# Setting the minimum direct gap of Li2TaNbO6 (Fm-3m) by varying the pressure

We determine the pressure at which Li2TaNbO6 (Fm-3m) has a minimum direct gap of 3.055 eV. The tolerance is 0.008 eV. Calculations use mBJ as implemented in VASP. The crystal structures were relaxed beforehand with r2SCAN. Calculations are available only at 0, 2.5, 5, 7.5 and 10 GPa.

We begin with 0 GPa, which gives 3.031 eV.

The opening run, at an extreme setting, returns too low a value. This leaves settings on one side only. With 2.5 GPa, the result is 3.073 eV.

The closest result, 3.073 eV, comes from 2.5 GPa. It still lies outside the tolerance. The target of 3.055 eV lies between the results of the neighbouring settings 0 GPa and 2.5 GPa. A linear interpolation between them gives about 1.4 GPa. No setting therefore satisfies the target.